# Finding a crystal with a set shear modulus among crystals of space group Cmcm

Candidates: 12 crystals of space group Cmcm. Wanted: a shear modulus of 13 GPa, allowing 3 GPa. Each is calculated in turn with PET-OMAD-S in UPET.

The candidates and their volumes per atom, known from earlier runs:

```
candidate  volume per atom (Å³)
BaGe2Sn                    26.7
CaSn                       29.3
SrSi                       26.7
ZrSi2                      16.3
ZrTiSi                     17.4
ScVO4                      12.9
BaSn                       38.2
ZrPt                       18.7
Al2Cu                      14.1
Li2RuSb2                   20.8
InBr                       30.4
Pd3Mo2                     14.7
```

In earlier results for crystals of space group Cmcm, a lower shear modulus was mostly found together with a larger volume per atom. This steers the choice.

The first crystal calculated is Pd3Mo2, giving 92 GPa.

Too high, so next a crystal with a larger volume per atom: BaSn (volume per atom 38.2 Å³), which gives 12 GPa.

This is the crystal sought (target 13 GPa). Search stopped after two runs.